Which of the crystals that contain gallium reaches the wanted minimum direct gap

This section describes a search among 12 crystals that contain gallium for a minimum direct gap of 2.11 eV, within a tolerance of 0.08 eV. Each candidate was calculated in turn with PBE+D3(BJ) as implemented in VASP.

Earlier calculations give the volume per atom of every candidate. These values are collected in the table below.

| candidate | volume per atom (Å³) |
|---|---|
| Ga5InS6 (Cm) | 22.18 |
| Ga6In2TeSe7 (P3m1) | 26.32 |
| Al2GaBN4 (Amm2) | 13.24 |
| AlGaCl6 (C2) | 22.82 |
| Al2Ga5InTe8 (P3m1) | 30.66 |
| ZnGa2S4 (P-42m) | 20.35 |
| Ga8SeS7 (P3m1) | 21.84 |
| GaInS2 (Pm) | 23.66 |
| GaInTeSe (Cm) | 29.64 |
| ZnGa2S4 (I-42m) | 20.34 |
| ZnGa2S4 (I-4) | 20.49 |
| GaAgH4O4 (P2/m) | 9.16 |

The choice is guided by earlier results for crystals that contain gallium: those with a larger volume per atom mostly have a smaller minimum direct gap.

1. A first calculation for GaInTeSe gives 0.29 eV.
2. This is below the target, so we turned to ZnGa2S4 (P-42m), whose volume per atom of 20.35 Å³ is smaller. Its result is 2.13 eV.

This crystal therefore meets the requirement, and no further candidates need to be calculated.